We searched 13 crystals that contain barium for a degree of spin polarisation near the Fermi level of 55.0 % (tolerance 3.0 %), calculating one candidate after another with PBE in SIESTA. The geometries used here come from an earlier relaxation with PBEsol.

The mean atomic mass is already known for each candidate:

| candidate | mean atomic mass (u) |
|---|---|
| Ba2LaIrO6 (R-3) | 70.18 |
| Ba2RuPbO6 (P4/mmm) | 67.89 |
| BaCaMn2Bi4 (P4mm) | 140.40 |
| BaMnAu2 (P4/mmm) | 146.55 |
| BaCr2Sb2S (P4/mmm) | 86.15 |
| BaMnWSiO6 (F-43m) | 50.02 |
| BaCaVO4 (I4mm) | 41.76 |
| Ba2VCoO6 (Pmm2) | 48.05 |
| Ba2NiMoSe6 (Fm-3m) | 90.31 |
| BaCaCr2O6 (P4/mmm) | 37.74 |
| BaSrCr2O6 (Fm-3m) | 42.49 |
| Ba2CoWO6 (Fm-3m) | 61.34 |
| BaTi3O6 (P4/mmm) | 37.69 |

Going by earlier results for crystals that contain barium, candidates with a higher mean atomic mass should mostly have a lower degree of spin polarisation near the Fermi level, so the choice is made on that basis. We began with Ba2RuPbO6, which gives 36.5 %. Too low. A lower mean atomic mass should help, so Ba2VCoO6 (48.05 u) comes next, giving 55.9 %. This meets the target of 55.0 %, so it is the crystal in question.